Strain along [100] under uniaxial stress as a control parameter for the volume per atom of HfI2F2 (Cmmm)

This protocol describes a search for the strain along [100] under uniaxial stress at which the volume per atom of HfI2F2 (Cmmm) equals 31.115 Å³ within 0.030 Å³. All runs use PBE+D3(BJ) in VASP. No settings other than -0.8, 0, +0.8 and +1.6 % can be used for a run.

At 0 %, the first calculation gives 30.915 Å³. Known from physics: stretching a crystal usually gives it more volume. With the current value too low, the search moves to +0.8 % and obtains 31.119 Å³. With this, the target of 31.115 Å³ is met within the tolerance, and the search stops.